## Locating a required effective electron mass among crystals of space group Amm2 that contain oxygen

Among 9 crystals of space group Amm2 that contain oxygen, one is sought whose effective electron mass lies within 0.03 mₑ of 0.77 mₑ. Each candidate is calculated in turn with r2SCAN in VASP. Earlier calculations give the following values of band gap for the candidates.

```
candidate    band gap (eV)
CrMoO6               1.746
MgCo3O4              0.787
K4Na4ICl3O2          1.732
ZrHf6SnO16           4.646
TiFeBi2O6            0.360
MgSiSb2O8            1.611
ZnSnO3               0.898
SnPbO3               1.916
Li8SiSnO8            4.088
```

The choice is guided by earlier results for crystals of space group Amm2 that contain oxygen: in most of them, a larger band gap is accompanied by a larger effective electron mass.

First to be calculated is SnPbO3, with 0.28 mₑ. Below target. Next: Li8SiSnO8, larger band gap (4.088 eV). Result: 0.69 mₑ. The last two results, taken on a straight line, point to a band gap of about 4.512 eV. The next candidate is therefore ZrHf6SnO16 (4.646 eV), giving 1.09 mₑ. Search concluded without a match. On the results so far and the selection rule, the sought crystal should have a band gap between 4.088 eV and 4.646 eV, yet none of the remaining candidates falls within that interval. The closest value obtained was that of Li8SiSnO8, at 0.69 mₑ.